Selecting from films that contain titanium by minimum direct gap

The minimum direct gap should be 0.600 eV, within 0.090 eV. Candidates: 15 films that contain titanium, calculated in turn with PBE in GPAW.

From earlier calculations, the mean nearest-neighbour distance of each candidate is known:

| candidate | crystal structure | film | mean nearest-neighbour distance (Å) |
|---|---|---|---|
| Ti2SiTe6(010) | C2/m | 7.3 Å | 2.5818 |
| KLaTi2O6(100) | I-42m | 8.3 Å | 2.0145 |
| TiCu4S4(001) | I-42m | 10.7 Å | 2.2994 |
| Rb2TiCl6(111) | Fm-3m | 17.7 Å | 2.6262 |
| Zr3Ti2O10(100) | – | 9 Å, Ti at the surface | 1.9732 |
| ZrHf2TiO8(010) | Cmm2 | 10.2 Å | 1.9948 |
| HfTiS4(010) | Pc | 17.9 Å | 2.4166 |
| ZrTiS4(010) | P2_1/m | 5.6 Å | 2.3493 |
| TiSiO4(010) | Pmn2_1 | 9.0 Å | 1.8065 |
| TiC(0001) | P6_3/mmc | 4.3 Å | 2.0188 |
| TiSiC2(11-20) | R3m | 9.6 Å | 1.9015 |
| TiSnS4(110) | Imma | 10.2 Å | 2.3964 |
| MgTi2O5(001) | Cmcm | 15.2 Å | 1.8709 |
| TiSi3C4(11-20) | P3m1 | 7.8 Å | 1.8617 |
| TiO2(001) | Pnma | 18.1 Å | 1.8524 |

Among films that contain titanium, a larger mean nearest-neighbour distance has mostly gone with a smaller minimum direct gap in earlier results. The search uses this to pick candidates.

The search starts at Zr3Ti2O10(100), which gives a minimum direct gap of 1.694 eV. Above target. Next is ZrTiS4(010), with a larger mean nearest-neighbour distance of 2.3493 Å: 0.619 eV. That is within the tolerance around the target of 0.600 eV, so this crystal is the answer. The search took two runs.